Control of volume per atom in AlGaCO (P3m1) by pressure

At which pressure does the volume per atom of AlGaCO (P3m1) come to 12.2 Å³, within 0.1 Å³? Calculations with RPBE, performed in SIESTA, are used to answer this. Calculations are available only at the following settings: 0, 5, 10, 15 and 20 GPa.

The starting point is 0 GPa. The result there is 12.7 Å³. The value so far is too high. Since pressure lowers the volume per atom, the next run uses 10 GPa, which gives 11.8 Å³.

Drawing a straight line through the two most recent results gives an estimate of about 5.6 GPa. At 5 GPa, the nearest setting available, the value is 12.2 Å³. The result agrees with the target of 12.2 Å³ within the tolerance, so no further runs are needed.